Using VASP with PBEsol, we search for the pressure at which the lattice parameter a of Ba3ZrTi2O9 (P4mm) equals 3.99 Å, allowing 0.01 Å. Runs can be performed at 0, 5, 10 and 15 GPa, but not at any intermediate setting.

At 0 GPa, the first result is 4.05 Å. Given that pressure usually shortens the lattice parameters, we step from a result that is too high to 10 GPa. There we find 3.99 Å. This matches the target of 3.99 Å within the tolerance, so the search ends.